The density of Ga3InSe4 (P3m1) is to be brought to 5.252 g/cm³, within 0.010 g/cm³, by choosing the biaxial strain in the (0001) plane. r2SCAN+rVV10 calculations in the unnamed code are used. Calculations are available only at -2, -1, 0, +1 and +2 %.

The search starts at 0 %. This gives 5.178 g/cm³. So far the value was too low. The search moved to -2 % because stretching a crystal usually lowers its density. This run gave 5.322 g/cm³. A linear estimate from the last two runs puts the target near -1.0 %. The closest setting is -1 %, which gives 5.248 g/cm³. The value is within the tolerance of the target, so the search stopped.